Which of 10 crystals that contain lanthanum has a volume per atom of 12.93 Å³, within 0.50 Å³? We calculate the volume per atom for one candidate at a time with PBE in VASP 6.6.1.

The mean atomic mass of each candidate is already known and appears in the table below.

| candidate | structure | mean atomic mass (u) |
|---|---|---|
| LaRu2BiO6 | R3 | 64.60 |
| LaYMgO4 | I4mm | 45.16 |
| CsK3Li2La2Cl12 | P-4m2 | 48.37 |
| LaCuO2 | P3m1 | 58.61 |
| La6Mg15Mn8C | Fm-3m | 54.98 |
| La3Al2GaO9 | P-3m1 | 45.63 |
| LaGa3B4O12 | R32 | 29.17 |
| LaGa2BiO6 | R3 | 58.33 |
| LaTm2Co4Si4 | Immm | 74.99 |
| LaCr12C6 | R-3m | 43.94 |

For crystals that contain lanthanum, earlier results indicate that the mean atomic mass and the volume per atom mostly rise together. The search therefore picks candidates by their mean atomic mass.

1. For the first candidate, LaGa3B4O12, the calculation yields a volume per atom of 10.27 Å³.
2. The result lies below the target. We move to a higher mean atomic mass and take LaCr12C6 (43.94 u), which yields 10.51 Å³.
3. This is too low, so the next candidate has a higher mean atomic mass: CsK3Li2La2Cl12, at 48.37 u. It gives 30.56 Å³.
4. A straight line through the last two results puts the target at a mean atomic mass of about 44.47 u. Of the remaining candidates, LaYMgO4 comes nearest (45.16 u) and gives 13.03 Å³.

With this result, the crystal matches the target, and the search finishes.